Among 11 crystals of space group Pmm2, which one has an estimated Vickers hardness of 3.5 GPa to within 0.6 GPa? We calculate the estimated Vickers hardness with GFN1-xTB in tblite, taking one candidate at a time. As a starting point, earlier calculations supply the mean nearest-neighbour distance of each candidate, summarised below.

```
candidate     mean nearest-neighbour distance (Å)
GaInAsP                                     2.496
Al5GaAs3P3                                  2.393
GaAl3As4                                    2.425
In4As3P                                     2.606
Si3SnC4                                     1.925
Al4GaInAs4P2                                2.392
In3As2P                                     2.601
Al8As7P                                     2.402
Al3Ga3As5N                                  2.352
B4SbAsP2                                    2.025
Al3In3AsP5                                  2.430
```

The search is guided by a trend seen in earlier results for crystals of space group Pmm2, namely that those with a larger mean nearest-neighbour distance mostly have a lower estimated Vickers hardness.

The first candidate is GaAl3As4. Its estimated Vickers hardness is 4.3 GPa. Since the value is too high, we choose Al3In3AsP5, which has a larger mean nearest-neighbour distance of 2.430 Å. The calculation yields 4.0 GPa. The result agrees with the target within the tolerance, so the search ends with this crystal.